## Which of the crystals with the zinc-blende structure has the wanted elastic constant C44

Which of 12 crystals with the zinc-blende structure has an elastic constant C44 of 24.52 GPa, within 3.00 GPa? We calculate the elastic constant C44 for one candidate at a time with PET-MAD-S 1.6 in UPET.

For each candidate the mean nearest-neighbour distance is already known from previous calculations, as shown below.

| candidate | mean nearest-neighbour distance (Å) |
|---|---|
| MgSe | 2.58 |
| InN | 2.16 |
| GaSb | 2.66 |
| BeSe | 2.24 |
| HgSe | 2.69 |
| AlP | 2.37 |
| AgSe | 2.55 |
| CuCl | 2.32 |
| NbC | 2.09 |
| CuBr | 2.45 |
| ZnO | 1.97 |
| MgO | 1.98 |

Earlier results for crystals with the zinc-blende structure suggest a rule. Those with a larger mean nearest-neighbour distance mostly show a lower elastic constant C44, and this steers the choice.

Starting with NbC, we get 74.74 GPa. The value is too high. MgSe, with a larger mean nearest-neighbour distance of 2.58 Å, comes next and gives 25.34 GPa. With this result the target of 24.52 GPa is met, and the search among the crystals is complete.